Setting the in-plane stress of BaAsF (Cmcm) through the biaxial strain in the (001) plane

We determine the biaxial strain in the (001) plane for which the in-plane stress of BaAsF (Cmcm) comes to 0.95 GPa, within 0.20 GPa, by a sequence of calculations with rev-vdW-DF2 in CP2K 2026.2. At settings other than -2, -1, +1 and +2 %, no runs could be done.

The calculation at −2 % serves as a starting point and gives −2.17 GPa. It is known that more stretching needs more tensile stress. With the current value too low, the search therefore moves to −1 %, where the result is −1.04 GPa.

By a linear estimate based on the last two runs, the target lies at about +0.8 %. The next run is therefore at +1 %, with the result 0.89 GPa. The result therefore agrees with the target of 0.95 GPa within the tolerance, and no further run is needed.